We search 10 crystals of four elements for one whose minimum direct gap equals 0.5 eV within 0.1 eV. Each candidate requires a calculation with r2SCAN+D3(BJ), carried out in VASP 6.6.1. Before the present calculations, all structures were relaxed with r2SCAN. The candidates and their known mean atomic mass are as follows.

| candidate | structure | mean atomic mass (u) |
|---|---|---|
| Cd2Ge2N3Cl3 | R3 | 51.85 |
| AlGa2InAs4 | P3m1 | 72.62 |
| AlIn2Sb2As | Imm2 | 95.84 |
| Zn3TeSeS | Imm2 | 72.46 |
| CsPH2O4 | P2_1/m | 28.74 |
| Si2GeSnO8 | P3 | 31.29 |
| Ga2InAsP2 | Cm | 65.19 |
| CdCu2GeSe4 | I-42m | 78.50 |
| Ga6SbAs2P3 | Cm | 65.24 |
| CdSbS2Br | C2/m | 75.64 |

The choice is guided by earlier results for crystals of four elements, which show that those with a higher mean atomic mass mostly have a smaller minimum direct gap.

For Ga2InAsP2, taken first, the result is 1.3 eV. Too high. We move to a higher mean atomic mass and take AlGa2InAs4, whose mean atomic mass is 72.62 u. The result is 0.7 eV. According to a straight line through the last two points, the target lies at a mean atomic mass of about 75.10 u. The remaining candidate closest to this is CdSbS2Br (75.64 u), giving 1.9 eV. This departs from the rule of thumb: CdSbS2Br lies further from the target. The mean atomic mass is thus not the only factor, and the search proceeds. Since the value lies above the target, AlIn2Sb2As follows, with its higher mean atomic mass of 95.84 u. It yields 0.4 eV. Since this is within the tolerance, this crystal is the one that was looked for.